Calculations with PET-MAD-S 1.6 in UPET serve to establish the biaxial strain in the (11-20) plane at which Al3As2P (P3m1) attains a volume per atom of 22.272 Å³, within 0.020 Å³. The available runs are restricted to the settings 0, +0.5, +1 and +1.5 %.

The initial run is made at 0 % and gives 22.101 Å³.

The last value was too low. Because stretching a crystal usually gives it more volume, the search continued at +1 %, where the value is 22.428 Å³.

A linear estimate from the last two runs places the target near +0.52 %. The closest setting available, +0.5 %, yields 22.267 Å³.

At +0.5 % the result is 22.267 Å³, which meets the target of 22.272 Å³. The search took three runs.